The question is which of 15 crystals that contain cobalt has a formation energy within 0.0100 eV/atom of 0.0877 eV/atom. Calculations with PBEsol in the unnamed code are made for one candidate after another.

Earlier calculations provide the mean nearest-neighbour distance of the candidates. The following table summarises them.

| candidate | structure | mean nearest-neighbour distance (Å) |
|---|---|---|
| MnCoNi2 | Pmmm | 2.4397 |
| Th2Co17 | R-3m | 2.4124 |
| MnCoGe | P6_3/mmc | 2.3843 |
| TiTa2NbCo8 | R3m | 2.4469 |
| MnCo5Pd2 | I4/mmm | 2.5498 |
| NbAl2Co8Ag | P3m1 | 2.4234 |
| CoCuGe2 | Pmn2_1 | 2.3441 |
| Fe4CoNi2Pt | P4/mmm | 2.4829 |
| Nb3Co | Pm-3n | 2.5831 |
| CoNiPtRu | P4mm | 2.5465 |
| Co3Ni3Ir | R3m | 2.4511 |
| TiCoCu | Imma | 2.4741 |
| Co2W | cubic Laves | 2.4431 |
| CoNi8 | I4/mmm | 2.4352 |
| Ta3Co3SiGe2 | P-6 | 2.4241 |

Within crystals that contain cobalt, earlier results show a trend. Those whose mean nearest-neighbour distance is larger mostly have a formation energy that is higher. This trend guides which candidate is taken next. The first candidate is NbAl2Co8Ag. Its formation energy comes out as -0.1061 eV/atom. Being below the target, this calls for a candidate with a larger mean nearest-neighbour distance. TiCoCu, at 2.4741 Å, gives -0.1620 eV/atom. The rule of thumb fails for TiCoCu, whose result moved away from the target. The mean nearest-neighbour distance does not determine everything. A result that is too low calls for a larger mean nearest-neighbour distance. The candidate MnCo5Pd2 has 2.5498 Å. It yields 0.0844 eV/atom. This value is within the tolerance. The search thus ends after three runs with this crystal.